Identifying a crystal with a prescribed minimum direct gap among crystals that contain indium

Among 14 crystals that contain indium, one with a minimum direct gap of 0.467 eV within 0.100 eV is sought. Candidates are calculated one after the other with LAK using VASP 6.6.1. Structural relaxation had been carried out beforehand with r2SCAN, and the resulting structures were used without further change.

Values of the mean atomic mass, available beforehand for every candidate, are collected in the table below.

| candidate | structure | mean atomic mass (u) |
|---|---|---|
| TaInPb2O6 | I4/m | 81 |
| ScAl2InO6 | Cm | 31 |
| ScGaIn2N4 | I-4m2 | 50 |
| Al2InBAs4 | Cm | 60 |
| In3SbAsP | Imm2 | 95 |
| Y3ScIn2N6 | Pmmm | 52 |
| In2TeS | Fmmm | 97 |
| GaIn3S4 | I-42m | 68 |
| CuInS2 | P-4m2 | 61 |
| InAlN2 | I-42d | 42 |
| In8As5P3 | P2 | 87 |
| Y2Sc2Ga2InN7 | Imm2 | 44 |
| In2AsP | Cm | 84 |
| AlIn5As6 | Cm | 88 |

Among crystals that contain indium, a higher mean atomic mass has generally been found to accompany a smaller minimum direct gap in earlier results. The selection of candidates is guided accordingly. As the first candidate, TaInPb2O6 is calculated, yielding a minimum direct gap of 3.080 eV. To lower the result, a candidate with a higher mean atomic mass is selected, namely In2TeS (97 u). It yields 0.363 eV. A linear estimate from the last two results puts the target near a mean atomic mass of 96 u. The closest remaining candidate is In3SbAsP (95 u), which yields 0.462 eV. The result matches the target of 0.467 eV within the tolerance, so this crystal is identified as the one sought.